**Tuning the in-plane stress of Ba2ZnBi2 (Ibam) by biaxial strain in the (010) plane**

Aim: to find the biaxial strain in the (010) plane at which the in-plane stress of Ba2ZnBi2 (Ibam) reaches −2.4 GPa, within 0.2 GPa. Method: PBE calculations in Quantum ESPRESSO 7.5. Only the settings -3, -1.5, +1.5 and +3 % are available for the calculations.

Starting at +3 %, the calculation yields 1.6 GPa. The current result is too high. It is known that more stretching needs more tensile stress, so the search moves to +1.5 %, where the value is 0.9 GPa. The step went in the right direction but not far enough, so the next run is at −1.5 %, further on. It gives −1.0 GPa. The last two runs, joined by a straight line, place the target at about −3.7 %. At −3 %, the nearest setting available, the result is −2.3 GPa. With this result inside the tolerance, the search is concluded.